Which biaxial strain in the (001) plane gives BaSrHf2O6 (P4/mmm) the volume per atom we want

I ran r2SCAN+rVV10 in VASP to find the biaxial strain in the (001) plane at which BaSrHf2O6 (P4/mmm) reaches a volume per atom of 14.363 Å³. The tolerance was 0.060 Å³. At the moment the only settings I can compute are -3, -1.5, 0, +1.5 and +3 %.

Starting at -1.5 %, I got 13.718 Å³. Right now the value is too low. Since stretching a crystal usually gives it more volume, I moved to +1.5 %. The value there is 14.365 Å³. That result meets the target within the tolerance. No further runs are needed.